**Screening crystals of space group P4/nmm for a chosen band gap**

The target is a band gap of 4.6 eV, within 0.2 eV, among 10 crystals of space group P4/nmm. Each candidate is calculated separately with r2SCAN+D3(BJ) in GPAW.

The formation energy of the candidates, taken from earlier calculations, is listed below.

```
candidate	formation energy (eV/atom)
SrBiS2F	-2.0702
KLiTe	-1.2788
PCl5	-0.7196
SrPbF4	-3.3097
PBr5	-0.4285
BaPbF4	-3.3422
BiClO	-1.4662
PI5	-0.1883
BaSnF4	-3.3470
KCuTe	-0.6256
```

In earlier results for crystals of space group P4/nmm, formation energy and band gap mostly move in opposite directions, a higher formation energy coming with lower values of band gap. The next candidate is chosen accordingly.

1. The search starts with PI5: 0.0 eV.
2. Too low. Moving to a lower formation energy, the next candidate is BaPbF4 (-3.3422 eV/atom), which yields 4.6 eV.

The search therefore ends here with the crystal sought.